The aim was to find the biaxial strain in the (001) plane for which TiVO4 (Pmc2_1) has a volume per atom of 16.48 Å³, to a tolerance of 0.03 Å³. Calculations were carried out with PBE in VASP. Runs are available at -1, 0, +1 and +2 % and at no other settings.

The first calculation, at +1 %, gave 16.73 Å³.

The current result was too high, and given that stretching a crystal usually gives it more volume, the appropriate next setting was -1 %. This run returned 16.30 Å³.

A linear estimate based on the last two runs places the target near -0.2 %. We therefore calculated at 0 %, the closest available setting, and obtained 16.50 Å³.

With this value inside the tolerance, the search was concluded.